## Finding the thickness of a film with (10-10) faces at which InP (wurtzite) reaches a given surface energy

The task is to find the thickness of a film with (10-10) faces for which the surface energy of InP (wurtzite) equals 0.548 J/m², allowing 0.002 J/m². Runs are done with PBE in SIESTA. Possible settings for the runs: 3.6, 7.3, 10.9 and 14.5 Å only.

First run at 10.9 Å: 0.544 J/m². Since the value is too low and one run cannot show the trend, a run at 14.5 Å follows. It gives 0.548 J/m². This is close enough to 0.548 J/m², so the search ends here, after two runs.